The task: find the biaxial strain in the (100) plane that gives TiFeTe4 (P2/m) a volume per atom of 26.18 Å³, within 0.02 Å³. We use rVV10 in the unnamed plane-wave code. Only the settings -3, -2, -1 and 0 % are available for a run, and the search stays within them.

At 0 %, the first calculation yields 26.42 Å³. So far the value is too high. We know that stretching a crystal usually gives it more volume. This points to -2 % as the next setting, and it yields 26.03 Å³. A straight line through the last two runs reaches the target at about -1.2 %. The nearest available setting is -1 %, and it gives 26.19 Å³. That is close enough to the target of 26.18 Å³, and the search ends here.